# Tuning the formation energy of AlGa3O6 (R3) by share of Ga replaced by Sc

This study addressed the share of Ga replaced by Sc required for a formation energy of -2.089 eV/atom in AlGa3O6 (R3), within 0.060 eV/atom. The formation energy was calculated with PBE using VASP. Only the settings 0, 33.3, 66.7 and 100 % were available for the calculations.

The starting point was 66.7 %, with a result of -2.933 eV/atom. As the value lay below the target and its dependence on the setting was not yet known, a second point at 100 % was calculated. It gave -3.359 eV/atom.

Drawing a straight line through the last two points gave an estimate of about 1 %. The nearest available setting was 0 %, which gave -2.109 eV/atom. The target of -2.089 eV/atom was thus met within the tolerance, and no further runs were made.